Which of 13 crystals that contain silver has a maximum zone-centre phonon frequency without LO shift of 325 cm⁻¹, within 7 cm⁻¹? We calculate the maximum zone-centre phonon frequency without LO shift for one candidate at a time with PET-OMat-S in UPET 0.3.1. The following table summarises what earlier calculations tell us about the mean nearest-neighbour distance of each candidate.

| candidate | mean nearest-neighbour distance (Å) |
|---|---|
| CoAg (P4/nmm) | 2.565 |
| LiNd2AgSb4 (P-4m2) | 3.009 |
| NiCuAgPt (Pmmm) | 2.624 |
| AgPd3Sn (R3m) | 2.771 |
| ZrAgGe2 (P4/nmm) | 2.788 |
| Ni2AgSn (Heusler) | 2.673 |
| GdZn2AgPt2 (Imm2) | 2.725 |
| Rb5AgSe3 (P-62m) | 3.105 |
| Ag2AuSn (P3m1) | 2.922 |
| Al2Cu3Ag (P3m1) | 2.602 |
| AlCuAgPt (Pmmm) | 2.661 |
| AgPdSn (I4/mmm) | 2.787 |
| Al2Ni2Ag (R-3m) | 2.509 |

Earlier results for crystals that contain silver show that those with a larger mean nearest-neighbour distance mostly have a lower maximum zone-centre phonon frequency without LO shift, and we use this to guide the choice. For the first candidate, GdZn2AgPt2, the calculation gives 255 cm⁻¹. That is too low, so next comes a crystal with a smaller mean nearest-neighbour distance: Al2Ni2Ag, whose mean nearest-neighbour distance is 2.509 Å. It gives 326 cm⁻¹. Its value matches the target of 325 cm⁻¹ within the tolerance, so this is the crystal the search was meant to find.